A worked example: biaxial strain in the (0001) plane and the density of Cu2Ir (CdI2 type)

The task is to find the biaxial strain in the (0001) plane at which Cu2Ir (CdI2 type) has a density of 13.81 g/cm³. A result within 0.04 g/cm³ counts. We use PBE in VASP. Runs are possible at -4.5, -3, -1.5 and 0 %, and at no other setting.

Our starting point is 0 %. There the value is 13.52 g/cm³.

We are too low at the moment. Recall that stretching a crystal usually lowers its density. This points us to -3 %, which gives 14.05 g/cm³.

From a straight line through the last two results, we expect the target near -1.6 %. The nearest setting on offer is -1.5 %. There we get 13.78 g/cm³.

That is within the tolerance, so the search ends.